### Worked exercise: finding the strain along [001] under uniaxial stress that gives SiGe5N8 (F-43m) a chosen band gap

Exercise: find the strain along [001] under uniaxial stress for which the band gap of SiGe5N8 (F-43m) equals 2.94 eV to within 0.01 eV. We use HSE06@PBE, as implemented in GPAW 26.7.0. Before these calculations, all structures had been relaxed with PBE. Runs are possible only at the settings 0, +0.5, +1 and +1.5 %.

A first calculation at 0 % yields 3.04 eV. The first setting lies at the end of the range. Its value is too high. So the search continues on the one side that is left, with +1 %. This gives 2.94 eV. The result agrees with the target 2.94 eV within the tolerance. We stop after two runs.